Control of the mean nearest-neighbour distance of MnSi (P2_13) by the biaxial strain in the (001) plane

Using MACE-MPA-0 in MACE 0.3.16, we determine the biaxial strain in the (001) plane at which MnSi (P2_13) attains a mean nearest-neighbour distance of 2.298 Å, to within 0.001 Å. We compute this quantity only at -0.5, 0, +0.5 and +1 %.

Starting at 0 %, we obtain a value of 2.294 Å. Because stretching a crystal usually moves its atoms apart and the present value is too low, we choose +0.5 % as the next setting. It gives 2.300 Å. No setting meets the tolerance. The target of 2.298 Å lies between the results for the neighbouring settings 0 % and +0.5 %, but neither falls close enough. The closest is +0.5 %, with 2.300 Å, and a straight line between the two results reaches the target at about +0.33 %.